A survey of selenium-doped crystals that contain sulfur in pursuit of a target substitution energy

Among 10 selenium-doped crystals that contain sulfur, the search is for a crystal with a substitution energy of 0.084 eV, allowing 0.020 eV. Each candidate's substitution energy is computed in turn with PBEsol in VASP.

Each candidate's change in volume per atom is known from earlier work of this kind and is shown in the following table.

| candidate | crystal structure | defect | change in volume (%) |
|---|---|---|---|
| Ni3Sn2S2 | R-3m | Se-doped, cell of 28 atoms | 0.8 |
| Hg2TeS | R3m | Se-doped, cell of 28 atoms | −1.4 |
| BaS2 | C2/c | Se-doped, cell of 24 atoms | 0.8 |
| NiSbS | P2_13 | Se-doped, cell of 24 atoms | 1.2 |
| CdHgS2 | P6_3mc | Se-doped, cell of 32 atoms | 0.8 |
| Cs2S3 | Cmc2_1 | Se-doped, cell of 30 atoms | 0.1 |
| NaInS2 | R-3m | Se-doped, cell of 28 atoms | 1.1 |
| PbS | rock salt | Se-doped, cell of 32 atoms | 0.7 |
| KS | P-62m | Se-doped, cell of 36 atoms | 0.7 |
| Cd5Te4S | R3m | Se-doped, cell of 30 atoms | −1.3 |

Among selenium-doped crystals that contain sulfur, previous calculations indicate that a larger change in volume per atom usually goes with a higher substitution energy. This trend informs which candidate to examine next. Calculated first, Se-doped Ni3Sn2S2 has a substitution energy of 0.427 eV. Too high, then. Moving to a smaller change in volume per atom leads to Se-doped Cs2S3 (0.1 %), for which the calculation returns 0.072 eV. This crystal fulfils the requirement, and no further candidates need to be examined.